This search finds the biaxial strain in the (001) plane that brings the minimum direct gap of Ge3PbSe4 (Pm) to 0.78 eV, with a tolerance of 0.01 eV. All runs were done with rev-vdW-DF2 in Quantum ESPRESSO. For this question, the choice is limited to -1.5, 0, +1.5 and +3 %, since those are the only settings at which runs are possible.

We start at −1.5 %. This gives 0.72 eV. We began at the edge of the range of settings, and the value fell short. The search can only continue on the remaining side, and the next candidate is 0 %, giving 0.74 eV. Fitting a straight line to the last two runs gives about +3.0 %. The nearest available setting, +3 %, yields 0.82 eV. Drawing a straight line through the last two results, the target falls at about +1.5 %. The nearest setting we can use is +1.5 %. It gives 0.78 eV. That meets the target within the tolerance, which ends the search after four runs.